A target band gap among crystals that contain gallium

A band gap of 1.2 eV, within 0.1 eV, is wanted from one of 13 crystals that contain gallium. Calculations with HSE06 in the unnamed code test the candidates one after another. Before these calculations, each structure was relaxed with rVV10.

As a guide, here is the known mean atomic mass of every candidate.

| candidate | structure | mean atomic mass (u) |
|---|---|---|
| Ga2Te2Se | R-3m | 94.72 |
| AlGaBN3 | Amm2 | 24.92 |
| AlGaBN3 | P-3m1 | 24.92 |
| ScGaGe2S5 | P3m1 | 46.69 |
| Ga2CoS4 | P-3m1 | 46.66 |
| Ga2CuS4 | P-3m1 | 47.32 |
| AlGa2BN4 | Cm | 29.16 |
| Ga2GeTe4 | R-3m | 103.21 |
| Ga2Ge2Te5 | P-3m1 | 102.52 |
| GaB3P2N2 | Pmm2 | 24.01 |
| GaBP2 | P-6m2 | 35.62 |
| GaInBN3 | Amm2 | 39.56 |
| Ga3GeBiTe7 | P3m1 | 115.33 |

Earlier results on crystals that contain gallium show mean atomic mass and band gap moving in opposite directions in most cases. So a higher mean atomic mass points to a smaller band gap.

1. The first calculation, for Ga2Te2Se, gives a band gap of 0.0 eV.
2. The result falls short of the target, so a lower mean atomic mass is needed. Ga2CuS4 has 47.32 u and gives 0.0 eV.
3. The value is too low. Next comes GaB3P2N2, whose mean atomic mass is lower, at 24.01 u. It gives 1.2 eV.

GaB3P2N2 gives 1.2 eV, close enough to 1.2 eV. The search ends after three runs.